The search covers 12 crystals that contain platinum, of which one with a bulk modulus of 177.91 GPa, to within 3.00 GPa, is required. Each candidate is calculated individually with EAM in LAMMPS. Earlier calculations provide the mean nearest-neighbour distance for every candidate, as given in the following table.

| candidate | mean nearest-neighbour distance (Å) |
|---|---|
| Fe2CoPt (Pmmm) | 2.508 |
| Co2Ni4PdPt (P2/m) | 2.545 |
| Co2Ni2PdPt3 (Pmm2) | 2.568 |
| CoNi2Cu6Pt3 (Pmm2) | 2.513 |
| CoNiPt4 (P4/nmm) | 2.603 |
| FeCo6Pt7 (C2/m) | 2.612 |
| CoPt (NiAs type) | 2.609 |
| Co9Ni2Pt (P4/mmm) | 2.501 |
| Pd3Pt5Mo4 (C2) | 2.759 |
| Al6NiCuPt2 (P3m1) | 2.545 |
| FeNiPt (Imm2) | 2.525 |
| Fe2Co2Ni3Pt (P4mm) | 2.504 |

Earlier results for crystals that contain platinum show that those with a larger mean nearest-neighbour distance mostly have a higher bulk modulus, and this guides the choice of candidates.

The search begins with Co2Ni4PdPt, whose bulk modulus is calculated to be 183.66 GPa. Since the value exceeds the target, the next candidate should have a smaller mean nearest-neighbour distance. The choice falls on FeNiPt (2.525 Å), which gives 192.53 GPa. Contrary to the rule of thumb, the calculation for FeNiPt moves the result away from the target, so factors other than the mean nearest-neighbour distance must play a part. The search continues. To lower the result, the search moves to a smaller mean nearest-neighbour distance, selecting Co9Ni2Pt (2.501 Å). The value obtained is 179.97 GPa. Accordingly, this is the crystal that was looked for, and no further candidates need be examined.